At which biaxial strain in the (0001) plane does the volume per atom of GaSe (R3m) reach 26.1 Å³, within 0.1 Å³? We answer this with rVV10 calculations in the unnamed code. Only a fixed set of settings can be used. These are -0.75, 0, +0.75 and +1.5 %.

We start at 0 %. The result is 25.6 Å³.

With the value too low, and knowing that stretching a crystal usually gives it more volume, we choose +1.5 %. This run gives 26.1 Å³. This meets the target. The search is over after two runs.